Here the volume per atom of AlN (zinc blende) should come out at 10.837 Å³, within 0.040 Å³. The unknown is the biaxial strain in the (111) plane. We search for it with PW91 runs in VASP. The available settings are -2, -1, 0, +1 and +2 %. No others can be run.

We start at 0 %. The result is 10.645 Å³. The result so far is too low. Physics gives a guide here: stretching a crystal usually gives it more volume. Following it, we choose +1 % and obtain 10.822 Å³. That is close enough to 10.837 Å³. The search stops after two runs.